You wanted to know at which share of Se replaced by Te LiGaSe2 (P-4m2) has a lattice parameter c of 6.457 Å, to within 0.020 Å. I ran PBEsol in SIESTA at several settings to find out. Keep in mind that the calculations can only be done at 0, 25, 75 and 100 %.

The run at 0 % came first, with 5.999 Å.

After the first result came back too low at an end of the range, the search could only go one way. 25 % was next in line and returned 6.101 Å.

Since the last step moved toward the target without reaching it, I continued to 75 % and got 6.339 Å.

Drawing a straight line through the last two results puts the target near 100 %, so I went to the closest setting, 100 %, and got 6.467 Å.

That was close enough, so the search ended after four runs.

All of the runs above are collected here in the order I ran them.

```
share replaced (%)  c (Å)
0                   5.999
25                  6.101
75                  6.339
100                 6.467
```